Problem: at which biaxial strain in the (001) plane does the mean nearest-neighbour distance of Li2O (antifluorite) reach 2.038 Å, within 0.002 Å? Calculations with PBE in CP2K answer this. Runs can be done only at 0, +1.2, +2.4 and +3.6 %.

To begin, 0 % is tried, giving 2.009 Å.

So far the result is too low, and stretching a crystal usually moves its atoms apart. This points to +1.2 % as the next setting. It gives 2.024 Å.

The straight line through the last two points meets the target near +2.3 %. Next, then, is +2.4 %, with 2.039 Å.

That result is close enough to the target of 2.038 Å, and the search stops after three runs.